Which of 9 crystals that contain lutetium has an elastic constant C11 of 107 GPa, within 8 GPa? We calculate the elastic constant C11 for one candidate at a time, with MACE-MPA-0 in MACE.

Here is the formation energy of each candidate, as found in earlier calculations.

| candidate | formation energy (eV/atom) |
|---|---|
| LuAl2BO6 (R32) | -2.81 |
| Lu2ScGaS6 (P-6m2) | -1.55 |
| KLuTe2 (R-3m) | -1.38 |
| LaLuSc2O6 (P-3m1) | -3.66 |
| NaLiLu2O4 (I-4m2) | -3.08 |
| LuGaO3 (R3c) | -2.87 |
| LuGaGe (P-6m2) | -0.48 |
| LuSc2N3 (P-3m1) | -1.94 |
| LuYHg6 (R-3m) | -0.28 |

Among crystals that contain lutetium, a higher formation energy mostly goes with a lower elastic constant C11, according to earlier results. This helps us choose.

First comes NaLiLu2O4: 239 GPa.

To come down, we choose Lu2ScGaS6, whose formation energy is higher, at -1.55 eV/atom. Its result is 102 GPa.

This crystal meets the target within the tolerance, and the search ends after two runs.